# Target minimum direct gap of AlB5N6 (Cm): search over the biaxial strain in the (100) plane

The biaxial strain in the (100) plane is varied until the minimum direct gap of AlB5N6 (Cm) lies within 0.02 eV of 3.23 eV. The minimum direct gap is obtained with GFN1-xTB in tblite. Only the settings -3.6, -2.4, -1.2 and 0 % are available for calculation.

The first run, at 0 %, gives 3.52 eV. A value that is too high at the end of the range leaves only one direction open. This was the case for the first run. The next run used −2.4 %. The calculation gave 3.24 eV. This result matches the target of 3.23 eV within the tolerance. The search ends here, after two runs.